This part looks for the pressure that gives ReO3 (ReO3 type) a density of 7.41 g/cm³, within 0.03 g/cm³. All runs use MACE-MPA-0 in MACE 0.3.16. The settings we can compute are limited to 0, 5, 10 and 20 GPa.

To begin with, we calculate at 0 GPa and get 7.14 g/cm³. With the value too low at this point, the physics helps: pressure raises the density. Following that, the next setting is 10 GPa, which gave 7.43 g/cm³. With that, the result is within the tolerance and the search is done.